# Which share of Si replaced by Sn gives SiO2 (rutile) the wanted lattice parameter c

PBEsol calculations in CP2K are used to find at which share of Si replaced by Sn the lattice parameter c of SiO2 (rutile) equals 3.16 Å, within 0.03 Å. The accessible settings are limited to 0, 25, 50, 75 and 100 %, and no intermediate values can be run.

At 25 %, the first run gives 2.86 Å. Too low so far. With only one run the direction is unknown, so 0 % is tried next and gives 2.70 Å.

The last two runs, joined by a straight line, put the target near 72 %. 75 % is the closest available setting and gives 3.14 Å. This is within the tolerance of the target, and the search ends.